# Finding the biaxial strain in the (100) plane that gives ZnFeNiO4 (Imma) a wanted density

At which biaxial strain in the (100) plane does ZnFeNiO4 (Imma) have a density of 5.764 g/cm³, within 0.006 g/cm³? To find out, we run PBE calculations in the unnamed code at several settings. Here the available settings are -1, -0.5, 0, +0.5 and +1 %, and results exist for no others.

A first calculation at 0 % yields 5.731 g/cm³.

The result up to now is too low. It is known that stretching a crystal usually lowers its density, so the setting should be changed in that sense, and we therefore try -0.5 %, obtaining 5.760 g/cm³.

That is close enough to the target, and the search is complete after two runs.